Which of 14 crystals that contain oxygen has a band gap of 2.874 eV, within 0.100 eV? We calculated the band gap for one candidate at a time with DD-r2SCANH in the unnamed plane-wave code. The crystal structures had been relaxed beforehand with r2SCAN.

The table lists the known mean atomic mass of every candidate.

```
candidate  structure  mean atomic mass (u)
BaSrZr2O6      I-42m                 50.34
SrBiAsO6        P312                 51.95
Ba2ZrTiO6      Fm-3m                 50.97
ZrO2          P2_1/c                 41.07
Sr4TiSnO8       C2/m                 46.07
Ba2TiSnO6      Fm-3m                 53.72
ScVO4       I4_1/amd                 26.65
Mg2TiGeO6       C2/m                 26.51
YBiO4           C2/c                 60.31
Cd2SnO4         Pbam                 58.22
V2MoO8          Cmm2                 29.62
Ge3Se4O2          P1                 62.86
La2YCu3O6       C2/m                 54.45
Ba2HfTiO6      Fm-3m                 59.70
```

Earlier results for crystals that contain oxygen suggest that the band gap is mostly smaller where the mean atomic mass is higher, and the search uses this as a guide.

1. Starting with Ba2TiSnO6, we obtain 5.192 eV.
2. The result is above the target, so we moved to Ge3Se4O2, whose mean atomic mass is higher at 62.86 u. It gives 2.560 eV.
3. The last two results, taken on a straight line, point to a mean atomic mass near 61.77 u. Next is YBiO4, closest at 60.31 u. It gives 2.712 eV.
4. A straight line through the last two results puts the target at a mean atomic mass of about 57.59 u. Of those left, Cd2SnO4 comes nearest (58.22 u), and it gives 2.822 eV.

That identifies the crystal sought, and no further candidates are needed.